Using GPAW with HSE06@PBE, we calculate the band gap of 11 crystals of space group P-1 one at a time until one comes within 0.1 eV of 5.4 eV. All calculations start from structures that had already been relaxed with r2SCAN.

We already know the mean atomic mass of each candidate, collected in the table below.

| candidate | mean atomic mass (u) |
|---|---|
| BaGe2O5 | 45 |
| SrGe2O5 | 39 |
| SiGeS4O12 | 23 |
| CaGe2O5 | 33 |
| MgGe2O5 | 31 |
| ZrHfGe2O8 | 45 |
| Zn2PHO5 | 27 |
| In2PO5 | 43 |
| LaB2ClO4 | 32 |
| Al2PO5 | 21 |
| Zn2PHS5 | 36 |

For crystals of space group P-1, a higher mean atomic mass has mostly gone along with a smaller band gap in earlier results. That trend guides which candidate to try. Our first calculation, for ZrHfGe2O8, yields 4.4 eV. That is too low, so we turn to a crystal with a lower mean atomic mass: Zn2PHS5, whose mean atomic mass is 36 u. It gives 3.3 eV. Contrary to expectation, Zn2PHS5 takes us further from the target. The mean atomic mass is evidently not the whole story, and the search continues. Since the result is below the target, the next candidate should have a lower mean atomic mass. We pick SiGeS4O12 (23 u), which gives 5.7 eV. A straight line through the last two results puts the target at a mean atomic mass of about 25 u. Of the remaining candidates, Zn2PHO5 (27 u) comes closest, and it gives 5.4 eV. That settles it: this is the crystal the search set out to find.